Screening aluminium-doped crystals by substitution energy

Which of the 11 aluminium-doped crystals reaches a substitution energy of 2.6 eV, within 0.2 eV, follows from calculations with PBEsol in VASP, run for one candidate at a time. Each candidate already has a calculated change in volume per atom from earlier work, listed here:

```
candidate  crystal structure                      defect  change in volume (%)
Cr2CuSe4              spinel  Al-doped, cell of 28 atoms                   2.2
Ga4GeO8                 C2/m  Al-doped, cell of 26 atoms                  −1.4
CoNi3Si8               Pm-3m  Al-doped, cell of 24 atoms                   4.5
SiC                     Pmma  Al-doped, cell of 32 atoms                   0.9
Mg2Zn3O5                  Cm  Al-doped, cell of 30 atoms                   0.1
Sc5InN6                 P2/m  Al-doped, cell of 24 atoms                  −1.9
SiO2                    P2_1  Al-doped, cell of 36 atoms                   4.2
Si2GeSnO8                 P1  Al-doped, cell of 24 atoms                   4.0
NbSi3C4                 P3m1  Al-doped, cell of 32 atoms                   1.1
HfSiSn2O8               Cmm2  Al-doped, cell of 48 atoms                  −1.5
NaMnCl3                  R-3  Al-doped, cell of 30 atoms                  −1.0
```

In earlier results for aluminium-doped crystals, the substitution energy is mostly higher when the change in volume per atom is larger. The candidates are chosen with this in mind.

The search starts with Al-doped HfSiSn2O8, whose substitution energy comes out at −1.6 eV. The value is too low, so Al-doped Cr2CuSe4, with a larger change in volume per atom of 2.2 %, comes next and gives −1.0 eV. The result falls short of the target. The search moves to a larger change in volume per atom and takes Al-doped CoNi3Si8 (4.5 %), which gives 3.4 eV. By a linear estimate, the target corresponds to a change in volume per atom of about 4.1 %. Of the candidates left, Al-doped Si2GeSnO8 with 4.0 % comes closest and returns 2.7 eV. The crystal therefore fits the target, which ends the search.